## Finding the biaxial strain in the (001) plane at which Si3C (P-4m2) has a desired mean nearest-neighbour distance

This study addressed the biaxial strain in the (001) plane required for a mean nearest-neighbour distance of 2.064 Å in Si3C (P-4m2), within 0.002 Å. The mean nearest-neighbour distance was calculated with LDA using GPAW. Only the settings 0, +1.2, +2.4 and +3.6 % were available for the calculations.

The search began at 0 %, which gave 2.040 Å.

The next step followed from the fact that stretching a crystal usually moves its atoms apart. Given that the value so far was too low, +1.2 % was evaluated and produced 2.052 Å.

Drawing a straight line through the last two points gave an estimate of about +2.4 %. The nearest available setting was +2.4 %, which gave 2.064 Å.

The target was met at +2.4 %, with 2.064 Å, after three runs.